The aim of this search is to identify, among 9 crystals of space group P4mm, one whose band gap equals 2.210 eV to within 0.080 eV. Each candidate was calculated individually with the unnamed code at the r2SCAN+rVV10 level.

The formation energy of each candidate, as known from earlier calculations, is listed in the table below.

```
candidate  formation energy (eV/atom)
Ba2TiPbO6                      -2.735
BaCaTi2O6                      -3.467
ZnGeO2                         -1.116
LaYCu2Sb4                      -0.784
ZnSnO2                         -1.283
CaSnO2                         -2.186
MgZnSn2O4                      -1.662
ZnPbO2                         -1.212
CdSnTe2                        -0.070
```

Previous results for crystals of space group P4mm show a general tendency for the band gap to be smaller when the formation energy is higher, and candidates were chosen with this in mind.

Starting with CdSnTe2, the calculated band gap is 0.000 eV. Being below the target, this result points to a lower formation energy. Ba2TiPbO6, with -2.735 eV/atom, was therefore calculated next and gives 1.523 eV. This is too low, so a crystal with a lower formation energy was chosen next: BaCaTi2O6, with a formation energy of -3.467 eV/atom. It gives 2.225 eV. This is the crystal sought, identified after three runs.